We seek the biaxial strain in the (001) plane at which In2Pt (antifluorite) has an in-plane stress of -0.91 GPa (tolerance 0.20 GPa). The in-plane stress is calculated with PET-OMat-S, using UPET 0.3.1. Restrict the search to -2, -1, +1 and +2 %, since these are the only settings at which runs can be carried out.

At +2 % the result is 1.83 GPa. At present the value is too high. It is known that more stretching needs more tensile stress, so the search moves to +1 %. This gives 0.91 GPa. Linearly, the target would lie at about -1.0 %. The closest setting available is -1 %. It gives -0.97 GPa. That lies within the tolerance, and the search is complete after three runs.

For reference, all of the runs are set out below in the order in which they were made.

| strain (%) | in-plane stress (GPa) |
|---|---|
| 2 | 1.83 |
| 1 | 0.91 |
| -1 | -0.97 |